The goal is a lattice parameter c of 7.1924 Å for Cu7Rh (P-6m2), within 0.0070 Å. We look for the pressure that gives it. The runs use PBEsol in GPAW. There are runs at 0, 2.5, 5, 7.5 and 10 GPa. Those are the only settings we can use.

The search begins at 0 GPa, which gives 7.2678 Å. Right now we are too high. From physics, pressure usually shortens the lattice parameters. So the next run should use 5 GPa. That run gives 7.1881 Å. That result falls inside the tolerance. The search ends here, with two runs in total. Interpolating between the runs, exactly 7.1924 Å would come at about 4.73 GPa.